The search covers 12 crystals of space group P4/mmm that contain selenium and looks for a density of 5.71 g/cm³ ± 0.20 g/cm³. Each candidate gets its own PBE calculation in VASP.

The mean atomic mass of every candidate is already known:

| candidate | mean atomic mass (u) |
|---|---|
| HfSnSe4 | 102.18 |
| HgPtSeF3 | 88.61 |
| InSe5 | 84.95 |
| VPtSe2 | 100.99 |
| Sb5Se | 114.63 |
| ScInTeSe | 91.59 |
| Nb2SnSe | 95.87 |
| MgCd5Se6 | 88.35 |
| B2Se | 33.53 |
| MgCd3Se4 | 84.68 |
| BeSe5 | 67.31 |
| ScTiSe4 | 68.12 |

Earlier results on crystals of space group P4/mmm that contain selenium guide the selection. Where the mean atomic mass is higher, the density is mostly higher as well. The search begins with B2Se, whose density is 3.69 g/cm³. The result falls short of the target. We move to a higher mean atomic mass and pick BeSe5 (67.31 u), which gives 5.65 g/cm³. That is within the tolerance, so this crystal is the one sought. The search stops here.